We look for the biaxial strain in the (100) plane at which AuHO (Aem2) has a minimum direct gap of 0.299 eV. A difference of 0.006 eV is allowed. The runs use PBE+D3 in CP2K 2026.2. Before these calculations, all structures had been relaxed with PBE+D3(BJ). The available settings are -2.4, -1.6, -0.8 and 0 %. Runs at any other setting are not possible.

Our first calculation is at 0 %. It yields 0.383 eV. The first run used the setting at one end of the range, and its result was too high. Only settings on one side remain. The next run uses -0.8 % and gives 0.344 eV. Fit a straight line to the last two points. It predicts the target at about -1.72 %. So we try -1.6 %, which gives 0.303 eV. The value matches 0.299 eV within the tolerance, and no further run is needed.

The following table collects the runs described above. The first run made is at the top.

| strain (%) | minimum direct gap (eV) |
|---|---|
| 0 | 0.383 |
| -0.8 | 0.344 |
| -1.6 | 0.303 |